### A search of sheets that contain titanium for a chosen maximum atomic spin moment

The aim is to identify, among 8 sheets that contain titanium, a crystal with a maximum atomic spin moment of 0.811 μB within 0.020 μB, calculating the maximum atomic spin moment of one candidate after another with PBE+D3(BJ) in the unnamed code. Earlier calculations have already provided the mean nearest-neighbour distance of every candidate, summarised in the table that follows.

```
candidate,form,mean nearest-neighbour distance (Å)
TiBr3,2 layers,2.5706
TiCrI6,2 layers,2.7405
TiVTe4,2 layers,2.7104
MgTiP2S6,2 layers,2.1580
TiVSnS6,2 layers,2.4013
Ti2Br3Cl3,2 layers,2.4763
TiCl3,single layer,2.4149
NaTiWO4,2 layers,2.0697
```

Earlier results for sheets that contain titanium point to a tendency for the maximum atomic spin moment to be larger when the mean nearest-neighbour distance is larger, and the search makes use of this.

First to be calculated is Ti2Br3Cl3, which comes out at 0.784 μB. That is too low, so a crystal with a larger mean nearest-neighbour distance is chosen next: TiBr3, whose mean nearest-neighbour distance is 2.5706 Å. It gives 0.811 μB. This result lies within the tolerance, and the crystal is the one sought.